Calculations with PBE in VASP tell us at which biaxial strain in the (001) plane the density of MnMoGe2 (P2_1) equals 8.152 g/cm³ within 0.020 g/cm³. The available runs use -2, -1, 0, +1 and +2 %, and nothing lies in between.

The first run, at 0 %, gives 8.258 g/cm³. The current result is too high. Since stretching a crystal usually lowers its density, the next run moves to +2 %, which gives 8.040 g/cm³. The last two runs, joined by a straight line, point to about +1.0 %. At +1 %, the nearest available setting, we find 8.148 g/cm³. The search ends here, since the result matches 8.152 g/cm³ within the tolerance.

The following table collects all the runs from this section in the order of calculation.

\begin{tabular}{lr}
\hline
strain (\%) & density (g/cm³) \\
\hline
0 & 8.258 \\
2 & 8.040 \\
1 & 8.148 \\
\hline
\end{tabular}